This section seeks, among 11 crystals that contain mercury, one whose band gap is 2.3 eV within 0.1 eV. Each candidate is calculated in turn with HSE06@PBE in GPAW. Relaxed structures were taken from a prior step with PBEsol. The following table gives the known mean atomic mass of every candidate.

```
candidate   structure  mean atomic mass (u)
AlGaHgS4           P2                 60.79
KYHg2Cl8           Cm                 67.73
Mg3HgTe3S        P3m1                 86.05
K2HgSnTe4       I-42m                113.49
Mg3Hg3Se5S       P31m                 91.80
Mg4CdHgAs4         Pm                 70.99
Zn3HgSe4           Pm                 89.08
Cd4Hg2SeS5       P3m1                 90.84
MgBeHg2S4        P3m1                 70.34
MgZn3Hg2S6         Cm                 67.83
Zn2HgS3          P3m1                 71.25
```

Earlier results for crystals that contain mercury show that those with a higher mean atomic mass mostly have a smaller band gap. This guides the choice among the candidates.

First, Mg3HgTe3S is calculated, giving a band gap of 1.4 eV.

Too low a result points to a lower mean atomic mass, and KYHg2Cl8, at 67.73 u, is calculated next, yielding 3.3 eV.

A straight line through the last two results puts the target at a mean atomic mass of about 77.37 u. Of the candidates left, Zn2HgS3 comes nearest at 71.25 u, and it gives 1.7 eV.

To bring the value up, the next candidate is MgZn3Hg2S6, whose mean atomic mass is lower at 67.83 u. The result is 2.0 eV.

After four runs, the search ends without a match. Going by the results so far and the rule that guided the search, the wanted crystal should have a mean atomic mass between 67.73 u and 67.83 u, yet none of the untried candidates falls in that range. The closest result was that of MgZn3Hg2S6, with 2.0 eV.